**Finding the biaxial strain in the (110) plane that gives Si (diamond) a chosen band gap**

Calculations with LDA in Elk are used to find the biaxial strain in the (110) plane at which the band gap of Si (diamond) comes to 0.34 eV, within 0.02 eV. All structures used here had first been relaxed with PBEsol. For this question the available settings are 0, +1.2, +2.4 and +3.6 %. No other values can be computed.

A first run is made at 0 %. It gives 0.48 eV.
The search began at the edge of the available settings, where the result came out too high. This leaves one direction open, and the run with +1.2 % gives 0.38 eV.
The result approached the target but fell short, so the search continues at +2.4 %, which gives 0.29 eV.
The search ends without a match. The target, 0.34 eV, lies between the results of the neighbouring settings +1.2 % and +2.4 %, and both miss it by more than the tolerance. The nearest is +1.2 % at 0.38 eV, and linear interpolation places the target near +1.7 %.